Calculations with PBEsol in the unnamed code are run on one candidate at a time to find which of 9 crystals of space group Fmmm has a density of states near the Fermi level of 0.98 states/eV per atom, within 0.02 states/eV per atom. Below is the volume per atom of each candidate, taken from earlier calculations.

```
candidate  volume per atom (Å³)
HfMoSi                     15.9
TaNbSi                     15.9
NbMoSi                     15.1
Al2Co3Ag3                  13.4
NbW2                       16.2
TaW2                       16.2
W3Mo2                      15.5
TiW2                       15.7
TaMo2                      16.0
```

The choice is guided by earlier results for crystals of space group Fmmm: where the volume per atom is larger, the density of states near the Fermi level is mostly lower. First comes TaW2. Its density of states near the Fermi level is 0.44 states/eV per atom. Below target. Next is NbMoSi, whose volume per atom is smaller, at 15.1 Å³. It returns 0.83 states/eV per atom. Too low, so the search moves to a smaller volume per atom and takes Al2Co3Ag3, with 13.4 Å³. The result is 0.97 states/eV per atom. This crystal is the one sought, and the search ends.